### Screening molybdenum-doped crystals for a target gap between filled and empty levels

Aim: among 12 molybdenum-doped crystals, find one with a gap between filled and empty levels of 1.099 eV, within 0.090 eV. Candidates are calculated one by one with HSE06 in the unnamed plane-wave code.

Known distance to the site's neighbours per candidate, taken from previous calculations:

```
candidate,crystal structure,defect,mean distance to neighbours (Å)
ZnWO4,P2/c,"Mo-doped, cell of 24 atoms",1.936
Bi2SeO2,I4/mmm,"Mo-doped, cell of 25 atoms",2.127
NbGaO4,P2/c,"Mo-doped, cell of 48 atoms",1.968
ZnSnP2,I-42d,"Mo-doped, cell of 40 atoms",2.376
CdSiP2,I-42d,"Mo-doped, cell of 40 atoms",2.374
Cu2ZnSnSe4,I-4,"Mo-doped, cell of 32 atoms",2.443
SnS2,Fd-3m,"Mo-doped, cell of 48 atoms",2.461
SrTiO3,I4/mcm,"Mo-doped, cell of 40 atoms",1.995
Si2N2O,Cmc2_1,"Mo-doped, cell of 60 atoms",1.930
MgTe,wurtzite,"Mo-doped, cell of 48 atoms",2.812
ScV2AgO7,C2,"Mo-doped, cell of 33 atoms",1.816
TiO2,rutile,"Mo-doped, cell of 48 atoms",2.004
```

Among molybdenum-doped crystals, those with a larger distance to the site's neighbours have mostly had a smaller gap between filled and empty levels in earlier results. The choice follows this trend.

The first candidate, Mo-doped Si2N2O, gives 3.058 eV.

The result is too high. The next candidate is Mo-doped SnS2, with a larger distance to the site's neighbours of 2.461 Å. It gives 1.122 eV.

That matches the target within tolerance. The search ends with this crystal.